# Adjusting biaxial strain in the (11-20) plane to reach a specified volume per atom in Mg4Ta2O9 (P-3c1)

At which biaxial strain in the (11-20) plane does the volume per atom of Mg4Ta2O9 (P-3c1) reach 11.350 Å³, within 0.040 Å³? Calculations with MACE-MPA-0 in MACE are used to find it. Runs are possible at -2.4, -1.2, 0, +1.2 and +2.4 % only.

Run 1, at 0 %: 11.184 Å³.

The current value is too low. Since stretching a crystal usually gives it more volume, the next run uses +1.2 %, which gives 11.363 Å³.

That meets the target of 11.350 Å³. Search complete.

Between the runs, an interpolation puts exactly 11.350 Å³ at about +1.11 %.